Adjustment of the lattice parameter c of BiBr3 (P-31m) by share of Br replaced by Te

The following runs, performed with PBE+D3(BJ) in VASP 6.6.1, seek the share of Br replaced by Te that brings the lattice parameter c of BiBr3 (P-31m) to 6.17 Å, with a tolerance of 0.01 Å. Calculations are available only at the following settings: 0, 5.56, 8.33 and 16.67 %.

A first calculation at 8.33 % returns 6.30 Å. This is above the target. Since a single run does not show which direction to take, a second run is made at 0 %. It gives 6.41 Å.

The straight line defined by the last two runs meets the target at approximately 18.2 %. The next run is therefore made at 16.67 %, the nearest available setting, giving 6.17 Å. The deviation from the target is within the tolerance, and the search stops here.